At which strain along [010] under uniaxial stress does the density of NaLiW2O4 (C2/m) reach 9.52 g/cm³, within 0.01 g/cm³? Calculations with PBEsol in SIESTA 5.4.2 answer this. A run can be set up at 0, +1.5, +3 and +4.5 %, but not at any other setting.

The first run, at 0 %, gives 9.60 g/cm³.

The current result is too high, and stretching a crystal usually lowers its density. The search therefore continues with +1.5 %, which gives 9.52 g/cm³.

This result is close enough to the target, so no further run is needed.